Finding the strain along [010] under uniaxial stress that gives NiSi (Pmmn) a wanted uniaxial stress

Calculations with PBEsol in VASP 6.6.1 are used to determine the strain along [010] under uniaxial stress at which the uniaxial stress of NiSi (Pmmn) comes to -0.677 GPa, within a tolerance of 0.100 GPa. For this question we are restricted to runs at -2.4, -1.2, +1.2 and +2.4 %.

Starting at +2.4 %, we obtain 1.032 GPa. The result up to this point is too high. It is known that more stretching needs more tensile stress, so the setting has to be shifted accordingly, and with +1.2 % the calculation gives 0.361 GPa.

The linear estimate based on the two most recent runs is about -0.7 %. Since -1.2 % is the nearest setting available, we calculate there and find -0.628 GPa. The result is close enough to the target value of -0.677 GPa to fall within the tolerance, and the search is complete after three runs.